Which pressure gives Ta2Nb3As5 (C2/m) a lattice parameter c of 9.18 Å, within 0.02 Å? Calculations with PET-MAD-S 1.6 in UPET will tell us. The runs available to us cover 0, 3, 6 and 9 GPa, and nothing in between.

At 0 GPa, the first calculation comes out at 9.42 Å. So far the result is too high. We know that pressure usually shortens the lattice parameters. That points us to 3 GPa, which comes out at 9.31 Å.

Drawing a straight line through these two points, the target falls at roughly 6.5 GPa. We go to 6 GPa, the closest setting we can use, and get 9.19 Å. So we are within the tolerance of the target and can stop here.